### Screening crystals that contain strontium by formation energy

Goal: a formation energy of -2.86 eV/atom, to within 0.10 eV/atom. The candidates are 13 crystals that contain strontium. TM calculations in VASP 6.6.1 are run for one at a time.

We already have the mean atomic mass for all candidates:

| candidate | structure | mean atomic mass (u) |
|---|---|---|
| Sr2TiRuO6 | Fm-3m | 42.02 |
| SrZnSi | P6_3/mmc | 60.36 |
| SrO | rock salt | 51.81 |
| Sr3Ga2O6 | I4/mmm | 45.30 |
| SrO | P6_3/mmc | 51.81 |
| SrTiGaIr | F-43m | 99.36 |
| SrBiAsS6 | P312 | 62.65 |
| SrSc2ZrO6 | P4/mmm | 36.48 |
| SrSiAs2 | I-42d | 66.39 |
| Sr2VO4 | I4/mmm | 41.45 |
| SrAs2S6 | P-31m | 47.76 |
| Sr3Ga2S6 | I4/mmm | 54.06 |
| Sr3Ga2Se6 | I4/mmm | 79.65 |

Earlier results for crystals that contain strontium show a trend. Those with a higher mean atomic mass mostly have a higher formation energy. This guides the choice.

The first candidate is SrSiAs2. Its formation energy comes out at -0.66 eV/atom.

That is too high. So a crystal with a lower mean atomic mass comes next: SrSc2ZrO6, whose mean atomic mass is 36.48 u. It gives -2.99 eV/atom.

A straight line through the last two results puts the target at a mean atomic mass of about 38.15 u. Of those left, Sr2VO4 comes nearest, at 41.45 u. It gives -2.90 eV/atom.

That is close enough to -2.86 eV/atom. The search ends after three runs.